### Screening crystals of space group P3m1 that contain sulfur for a target density

Target: a density of 6.177 g/cm³, within 0.100 g/cm³, among 10 crystals of space group P3m1 that contain sulfur. Each candidate is calculated with PET-OMat-S in UPET 0.3.1, one after the other. The table below gives the known mean atomic mass for every candidate.

```
candidate   mean atomic mass (u)
Cd2SeS                     83.96
Zn2SeS                     60.45
YAuS2                      87.50
HgPbS2                    117.98
Mg3TeSeS                   51.92
Hg8Se3S5                  125.12
Hg2SeS                    128.05
Pb2SeS                    131.36
Cd2Hg2SeS3                100.14
Cd8Te5S3                  102.09
```

Among crystals of space group P3m1 that contain sulfur, a higher mean atomic mass mostly goes with a higher density, according to earlier results. This guides the choice of candidates.

1. The search starts with Cd2SeS, which gives 4.980 g/cm³.
2. Too low. The next candidate, Cd8Te5S3, has a higher mean atomic mass of 102.09 u and gives 5.242 g/cm³.
3. To raise the result, the search moves to a higher mean atomic mass, choosing HgPbS2 (117.98 u). Its result is 6.235 g/cm³.

The result is close enough to the target, and the search stops at this crystal.